### Which biaxial strain in the (001) plane gives Co3NiSi8 (Cmmm) the mean nearest-neighbour distance we want

Using PBEsol in VASP 6.6.1, we look for the biaxial strain in the (001) plane at which Co3NiSi8 (Cmmm) reaches a mean nearest-neighbour distance of 2.275 Å, allowing 0.004 Å either way. Runs can only be done at the following settings: -4.5, -3, -1.5 and 0 %.

The first run, at 0 %, gives 2.294 Å. The value so far is too high. Since stretching a crystal usually moves its atoms apart, the next setting to try is -3 %, and it gives 2.249 Å.

A linear estimate from the last two runs gives about -1.3 %. The nearest setting we can use is -1.5 %, and it gives 2.275 Å. This falls inside the tolerance, so the search is finished.